Aim of these runs: find the biaxial strain in its plane at which the electron affinity of AlI3 (single layer) comes to 3.649 eV within 0.007 eV. Method: r2SCAN+D3(BJ), program: GPAW. Before these calculations I had relaxed all crystal structures with r2SCAN. The settings available to me are 0, +1, +2 and +3 %, and no others.

First run at 0 %: 3.601 eV. My first run was at one end of the range of settings, and its value came out too low. That leaves only settings on one side, so I ran +2 % next. It gives 3.671 eV.

The linear estimate from the last two runs is about +1.4 %. Nearest setting available: +1 %. Result: 3.636 eV. Neither +1 % nor +2 % gets within the tolerance of the target, although 3.649 eV lies between their results and no setting lies between them. I record +1 % as closest, at 3.636 eV. By linear interpolation, 3.649 eV would be reached at about +1.4 %.